Among 16 crystals of space group Amm2, we want one with a volume per atom of 29.222 Å³, accepting a deviation of up to 0.800 Å³. The candidates are run one by one with MACE-MPA-0 in MACE 0.3.16. To guide the choice, the table gives the mean atomic mass of every candidate, which we already have.

| candidate | mean atomic mass (u) |
|---|---|
| RhRu7 | 101.30 |
| WPbO5 | 67.29 |
| ZrTiSeS3 | 52.37 |
| MgZnCd2S4 | 55.34 |
| ZnBe3O4 | 19.55 |
| Zr2SiSnO8 | 38.10 |
| SiGe7 | 67.06 |
| Ba3SrTi2O8 | 51.67 |
| Si3Ge3SnC | 54.11 |
| ZrHf2TiO8 | 52.01 |
| TaNiH | 80.22 |
| GaTlTeSe | 120.17 |
| Al2In4B2Sb7As | 91.38 |
| Hf3Ti3Al2Pt | 103.12 |
| SrLaSn8 | 117.62 |
| Al2In2Sb3As | 90.48 |

We let earlier results guide the search. For crystals of space group Amm2, those with a higher mean atomic mass have mostly shown a larger volume per atom.

The first candidate is ZrHf2TiO8, and its volume per atom comes out as 11.187 Å³. The target lies higher, so we went to a crystal with a higher mean atomic mass: GaTlTeSe, at 120.17 u, which gives 30.552 Å³. A linear estimate from the two most recent results gives a mean atomic mass of about 115.49 u. The nearest remaining crystal is SrLaSn8, with 117.62 u, and it gives 28.631 Å³. That matches the target of 29.222 Å³ within the tolerance, and the search ends after three runs.